**The cohesive energy of crystals of two elements: a search for a target value**

There are 8 crystals of two elements to choose from. The aim is a cohesive energy of 5.39 eV/atom, within 0.08 eV/atom. Candidates are calculated one after the other with r2SCAN+D4 in the unnamed plane-wave code. We already know the mean atomic mass of all candidates. It is listed below.

```
candidate     structure  mean atomic mass (u)
SiF4              I-43m                 20.82
Na2Te      antifluorite                 57.86
CsCl          CsCl type                 84.18
Li2O       antifluorite                  9.96
BeF2             P3_121                 15.67
CoAl          CsCl type                 42.96
TeO2         P2_12_12_1                 53.20
SrF2           fluorite                 41.87
```

Earlier results suggest a rule that holds for crystals of two elements. Where the mean atomic mass is higher, the cohesive energy is mostly lower. We follow this rule in choosing candidates. The starting candidate is SiF4. The value obtained is 5.06 eV/atom. The result lies below the target. We therefore turn to a crystal with a lower mean atomic mass: BeF2, at 15.67 u. Its value is 5.39 eV/atom. With this result the target is met. The search ends here.